# Identifying a crystal with a given maximum zone-centre phonon frequency without LO shift among crystals that contain nitrogen

The aim was to find, among 11 crystals that contain nitrogen, a crystal whose maximum zone-centre phonon frequency without LO shift equals 599.12 cm⁻¹ to within 9.00 cm⁻¹. Each candidate was calculated in turn using MACE-MPA-0 in MACE.

Prior calculations have established the mean nearest-neighbour distance of all the candidates, and we summarise them as follows.

```
candidate   structure  mean nearest-neighbour distance (Å)
AlBAsN         Pmc2_1                                1.826
Hf2Nb3C2N3       Imm2                                2.224
HfTiVN3          I4mm                                2.066
Zr2TiNb2N5       R-3m                                2.223
ScAlFe4N2       P-6m2                                2.085
Ti3VCN3          Amm2                                2.080
AlGa7As6N2        R3m                                2.285
Ga7As3PN3         R3m                                2.158
ZrMo2N3          C2/m                                2.150
CaNbNO2          P4mm                                2.032
AlCdNO         Pmc2_1                                1.929
```

In previous work on crystals that contain nitrogen, crystals with a larger mean nearest-neighbour distance were found for the most part to have a lower maximum zone-centre phonon frequency without LO shift. This observation informed the order in which candidates were examined.

1. We began with Hf2Nb3C2N3, for which the maximum zone-centre phonon frequency without LO shift was calculated to be 566.67 cm⁻¹.
2. The result lies below the target. The next candidate, Ga7As3PN3, has a smaller mean nearest-neighbour distance (2.158 Å) and gave 472.63 cm⁻¹.
3. The result for Ga7As3PN3 moved away from the target, contrary to the rule of thumb, which indicates that the mean nearest-neighbour distance is not the only factor. The search was nevertheless continued. To raise the value, a candidate with a smaller mean nearest-neighbour distance was selected. CaNbNO2, with 2.032 Å, gave 788.11 cm⁻¹.
4. Linear estimation from the two most recent results points to a mean nearest-neighbour distance of about 2.107 Å. Among the remaining crystals, ScAlFe4N2, with 2.085 Å, is closest and gave 443.79 cm⁻¹.
5. A linear estimate based on the two latest results puts the target near a mean nearest-neighbour distance of 2.061 Å. The nearest remaining candidate is HfTiVN3, with 2.066 Å, which yielded 601.87 cm⁻¹.

This crystal thus satisfies the target of 599.12 cm⁻¹ and concludes the search.